The question was which of 10 crystals of space group F-43m had a minimum optical phonon frequency of 100.4 cm⁻¹, within 4.0 cm⁻¹. We calculated the minimum optical phonon frequency one candidate at a time, with EAM in LAMMPS. The table shows the volume per atom of the candidates, as found in earlier calculations.

\begin{tabular}{lr}
\hline
candidate & volume per atom (Å³) \\
\hline
TiCu2Au & 15.0 \\
TiTaNi4 & 12.7 \\
TaNiWMo & 15.3 \\
AgAu2Pd & 16.5 \\
FeCoNi2 & 11.3 \\
NiCu2Pt & 11.8 \\
TaAlCuPt & 15.5 \\
NiAgAu2 & 15.7 \\
CoNi2Pd & 12.2 \\
AlNiCuAu & 14.0 \\
\hline
\end{tabular}

Among crystals of space group F-43m, a larger volume per atom had mostly gone with a lower minimum optical phonon frequency in earlier results. We used this to choose. We started with TaAlCuPt. It gave 111.1 cm⁻¹. That was too high. So a crystal with a larger volume per atom came next: NiAgAu2, with 15.7 Å³. It gave 103.7 cm⁻¹. This was the crystal we were looking for. The search stopped.